**MgZnCuO3 (P3m1): adjusting thickness of a film with (11-20) faces to reach a given mean nearest-neighbour distance**

We looked for the thickness of a film with (11-20) faces that brings the mean nearest-neighbour distance of MgZnCuO3 (P3m1) to 1.8684 Å (tolerance 0.0020 Å), calculating with PBEsol in the unnamed plane-wave code. Only 4.8, 6.4, 8 and 9.6 Å can be used as settings for the runs.

Starting at 8 Å, we obtain 1.8940 Å.

That is too high, and one run does not show which way to go, so we tried 4.8 Å next, which gives 1.8676 Å.

That falls within the tolerance, which ends the search after two runs.